The aim is to find the biaxial strain in the (10-10) plane at which the density of Zr3O (P6_322) reaches 6.826 g/cm³, within 0.005 g/cm³. This is determined by calculations with PBEsol in VASP. Calculations are available only at the following settings: 0, +0.5, +1 and +1.5 %.

The search starts at +1.5 %, with a result of 6.792 g/cm³. It is known that stretching a crystal usually lowers its density. As the value was too low, the search moved to +0.5 %, and the result was 6.866 g/cm³. Linear estimation from the last two runs places the target near +1.04 %. The closest available setting, +1 %, gives 6.829 g/cm³. The result agrees with the target of 6.826 g/cm³ within the tolerance, so no further runs were made.